We look for the share of Al replaced by Zn at which the density of states near the Fermi level of AlGa (Aem2) reaches 0.301 states/eV per atom, within 0.004 states/eV per atom, and answer this with PBE calculations in GPAW. We restrict the search to 0, 25, 50, 75 and 100 %, since the setup allows runs at these settings only.

The first run, at 100 %, gives 0.308 states/eV per atom. At the outermost setting the first run gives a value that is too high. The remaining candidates all lie on one side, and the next run, with 50 %, gives 0.258 states/eV per atom. Since the target falls between the values at 50 % and 100 %, the next run is at 75 %. It yields 0.289 states/eV per atom. Neither 75 % nor 100 % reaches the tolerance, although 0.301 states/eV per atom lies between their results. The search therefore stops with 100 % as the nearest setting, giving 0.308 states/eV per atom, and estimates by a straight line that the target falls at about 91 %.